Among 13 crystals that contain indium, I looked for one with a minimum direct gap of 2.31 eV, within 0.08 eV, calculating the minimum direct gap with LDA (VWN) in FLEUR for one candidate at a time. The crystal structures had been relaxed beforehand with r2SCAN.

The mean atomic mass is already known for every candidate and is listed below:

```
candidate    structure  mean atomic mass (u)
AlInCdTe4          I-4                109.23
InTlS2        P6_3/mmc                 95.83
AlIn2N3          I-4m2                 49.77
Sc5InN6           C2/m                 35.30
Al3InO6            R-3                 29.18
InAlSb2           P3m1                 96.33
Al2InN3         Cmc2_1                 35.13
ZnIn2SnO6           R3                 50.97
InP        zinc blende                 72.90
Sc4InN5           R-3m                 36.47
Y2AlIn3N6         Amm2                 52.77
GaInCu2S4        I-42m                 54.98
Sc3In2N5          Immm                 43.45
```

For crystals that contain indium, earlier results indicate that the minimum direct gap is mostly smaller where the mean atomic mass is higher. The choice of candidates followed this.

The first candidate was Sc5InN6, for which the minimum direct gap came out as 0.43 eV. As the value was too low, I moved to Al3InO6, whose mean atomic mass of 29.18 u is lower. It gave 3.89 eV. On a straight line through the two latest results, the target corresponds to a mean atomic mass of about 31.97 u. Among the remaining crystals, Al2InN3 is closest at 35.13 u. It gave 2.28 eV. That result identifies the crystal I was looking for, and no further candidates were examined.